For Ti3Nb3C4 (P-3m1), the pressure is sought at which the mean nearest-neighbour distance amounts to 2.126 Å, with a tolerance of 0.001 Å. Calculations with r2SCAN in VASP 6.6.1 serve to find it. The settings open to calculation are restricted to 0, 2.5, 5 and 10 GPa.

A first calculation is made at 0 GPa, giving 2.136 Å. Because the current result is too high and pressure usually brings the atoms closer together, the search proceeds to 2.5 GPa. The value found there is 2.130 Å. From a straight line through the two most recent results, the target is expected at about 4.2 GPa. At 5 GPa, the closest setting available, 2.124 Å is obtained. Between 2.5 GPa and 5 GPa, which are adjacent among the available settings, the result passes through the target of 2.126 Å. Neither setting, however, gives a value within the tolerance. The nearest value, 2.124 Å, is found at 5 GPa, and a straight line between the two results meets the target at about 4.2 GPa.